For TiN (rock salt), the pressure is sought at which the density comes to 5.56 g/cm³, with a tolerance of 0.01 g/cm³. Each run uses MEAM as implemented in LAMMPS 22 Jul 2025. The available runs are restricted to the settings 0, 3, 6, 9 and 12 GPa.

A first calculation at 0 GPa gives 5.40 g/cm³. The last value was too low. Because pressure raises the density, the search continued at 3 GPa, where the value is 5.45 g/cm³.

From the last two runs, a linear estimate puts the target at approximately 9.6 GPa. The next run is therefore at 9 GPa, the nearest setting available, and gives 5.56 g/cm³. This meets the target within the tolerance, and the search is concluded.